## Determination of the pressure that gives Sr2HfSnO6 (P4/mmm) a specified lattice parameter a

The question considered here is the pressure at which Sr2HfSnO6 (P4/mmm) attains a lattice parameter a of 4.0674 Å, with a tolerance of 0.0020 Å. Calculations with PET-MAD-S 1.6, carried out in UPET, are used to answer it. Calculations are available only at 0, 2, 4 and 6 GPa.

At 0 GPa, the starting point, the calculation gives 4.0985 Å.

Pressure usually shortens the lattice parameters, as is known. As the value so far is too high, the search continues with 2 GPa, which produces 4.0820 Å.

A straight line through the last two runs reaches the target at about 3.8 GPa. The nearest available setting lies at 4 GPa, where the result is 4.0663 Å.

This satisfies the tolerance. The search therefore ends, having required three runs in total.

The following table gives all runs in the order in which they were made.

```
pressure (GPa)   a (Å)
0               4.0985
2               4.0820
4               4.0663
```